Among 9 crystals that contain barium, we seek a crystal whose band gap equals 0.426 eV to within 0.080 eV. Candidates are calculated one after the other with r2SCAN+rVV10, using VASP 6.6.1. The structures used here are those obtained earlier by relaxation with PBE. The candidates are listed below with their mean atomic mass, which is known beforehand.

| candidate | structure | mean atomic mass (u) |
|---|---|---|
| Ba2TaFeO6 | Fm-3m | 60.7 |
| BaSrF4 | Fd-3m | 50.2 |
| Ba2BiSbO6 | Fm-3m | 70.1 |
| BaSrTi2O6 | Fm-3m | 41.7 |
| Ba2TiRuO6 | P4/mmm | 52.0 |
| BaAg2SnSe4 | I222 | 98.5 |
| Ba2SrTi3O9 | P-3m1 | 43.3 |
| BaSi2 | I4_1/amd | 64.5 |
| BaMnSb2 | I4/mmm | 108.9 |

Earlier results for crystals that contain barium show that those with a higher mean atomic mass mostly have a smaller band gap. This guides the choice of the next candidate. The search begins with Ba2SrTi3O9. Its band gap is 2.110 eV. Since the value is too high, the search moves to a higher mean atomic mass and takes Ba2TaFeO6 (60.7 u), which yields 1.172 eV. A linear estimate from the last two results puts the target near a mean atomic mass of 74.5 u. The closest remaining candidate is Ba2BiSbO6, with 70.1 u, which yields 1.966 eV. Against the expected tendency, Ba2BiSbO6 lies further from the target than the previous candidate. The mean atomic mass is thus not the only factor, and the search goes on. Since the value is too high, the search moves to a higher mean atomic mass and takes BaAg2SnSe4 (98.5 u), which yields 0.460 eV. With this result the search among the crystals is complete, after four runs.